## Searching crystals of space group Imm2 for a chosen Young's modulus

The task: find, among 13 crystals of space group Imm2, a crystal whose Young's modulus equals 65 GPa to within 10 GPa. MACE-MPA-0 calculations in MACE 0.3.16 handle one candidate at a time.

From earlier calculations we already know the mean nearest-neighbour distance of every candidate. The table collects these values.

| candidate | mean nearest-neighbour distance (Å) |
|---|---|
| Ga5AsP4 | 2.3909 |
| Si4GeSnC4 | 1.9894 |
| NiPtRuSi6 | 2.3975 |
| In3SbP2 | 2.6199 |
| HfTa2NbO8 | 2.0369 |
| BeCo2O3 | 1.7765 |
| EuGd2O3 | 2.3043 |
| Ga2B3P5 | 2.0638 |
| Ti3Al3Co2IrRu3 | 2.5773 |
| CdHg2Se2S | 2.6353 |
| HfPtSe2S2 | 2.4934 |
| HfTi3NbN5 | 2.1331 |
| YSc3InN5 | 2.2793 |

Earlier results for crystals of space group Imm2 show that those with a larger mean nearest-neighbour distance mostly have a lower Young's modulus. We use this to guide the choice.

A first calculation for EuGd2O3 yields 84 GPa.

Since the value is too high, we choose Ga5AsP4, with a larger mean nearest-neighbour distance of 2.3909 Å, and obtain 108 GPa.

With Ga5AsP4, the value moves the wrong way, which shows that the mean nearest-neighbour distance is not the only factor. We keep searching. Since the value is too high, we choose Ti3Al3Co2IrRu3, with a larger mean nearest-neighbour distance of 2.5773 Å, and obtain 293 GPa.

Contrary to the rule, Ti3Al3Co2IrRu3 lands further from the target, so other factors besides the mean nearest-neighbour distance matter. We continue. Since the value is too high, we choose CdHg2Se2S, with a larger mean nearest-neighbour distance of 2.6353 Å, and obtain 35 GPa.

Fitting a straight line to the last two results places the target at a mean nearest-neighbour distance of about 2.6286 Å. In3SbP2, at 2.6199 Å, is the closest of those left, and its result is 59 GPa.

The answer is In3SbP2: its value of 59 GPa meets the target of 65 GPa after five runs.